Which of 10 crystals of space group P-3m1 that contain oxygen has a mean nearest-neighbour distance of 1.8938 Å, within 0.0200 Å? Each candidate is calculated in turn. The calculations use SevenNet-l3i5 in SevenNet. For all candidates, the mean atomic mass is known in advance. The values follow.

```
candidate   mean atomic mass (u)
AlGaAu2O4                  69.33
ZrSiO4                     30.55
MgNb2Pb3O9                 65.05
AlGaAg2O4                  47.06
AlGaCu2O4                  35.97
La2O3                      65.16
ZnCu2O3                    40.08
ScGaCu2O4                  38.22
Ba3ZrTi2O9                 49.53
SnSiO4                     35.13
```

Among crystals of space group P-3m1 that contain oxygen, a higher mean atomic mass mostly goes with a larger mean nearest-neighbour distance. Earlier results show this. The choice of candidate follows from it.

The search starts with ZrSiO4. The result is 1.7617 Å. Too low. The next pick is ZnCu2O3, whose mean atomic mass is higher, at 40.08 u. The result is 2.1299 Å. The last two results define a straight line. It reaches the target at a mean atomic mass of roughly 33.97 u. SnSiO4, at 35.13 u, is the nearest remaining crystal. It yields 1.7407 Å. The last two results suggest, on a straight line, a mean atomic mass of about 37.08 u. The nearest candidate still open is AlGaCu2O4 (35.97 u). Its result is 1.8969 Å. This crystal is the one sought. The search ends.